The task was to find the strain along [001] under uniaxial stress at which the transverse strain of Na2In2GeS6 (Cc) reached -0.400 %, within 0.040 %. This was answered with calculations using PET-MAD-S 1.6 in UPET. Calculations were possible only at -1.6, -0.8, +0.8 and +1.6 %, so the search was restricted to these settings.

Starting at -0.8 %, the calculation returned 0.219 %. So far the value had been too high. It is established that a crystal that is stretched in one direction usually shrinks across it, so +0.8 % was chosen for the next run, and it gave -0.211 %. Drawing a straight line through the last two results gave about +1.50 % for the target. The run at +1.6 %, the nearest possible setting, gave -0.395 %. This was close enough to the target, and we stopped the search at that point.